We screen 12 crystals of space group P4/mmm for a Debye temperature of 201 K, allowing 10 K, with sequential PET-OMat-S calculations in UPET.

Earlier calculations provide the mean nearest-neighbour distance of each candidate, listed in the following table.

```
candidate   mean nearest-neighbour distance (Å)
CoRuSi4                                   2.349
MnRu3                                     2.620
Ca2SnPI3                                  3.094
CoNiB2                                    2.145
InFePd6                                   2.748
TaRhRu2                                   2.746
MnAl2Ag                                   2.639
Mn2Al3Co                                  2.537
V2SiN                                     2.273
Al5RhW2                                   2.704
SnPb3Te2S2                                3.122
Al4CuIr5                                  2.574
```

The choice of candidates follows a trend seen in earlier results for crystals of space group P4/mmm. In these, a larger mean nearest-neighbour distance usually comes with a lower Debye temperature.

The search begins with Al4CuIr5, which yields 401 K.

To bring the value down, we move to Ca2SnPI3, which has a larger mean nearest-neighbour distance (3.094 Å). Its result is 203 K.

The value matches the target of 201 K within the tolerance, so this crystal ends the search after two runs.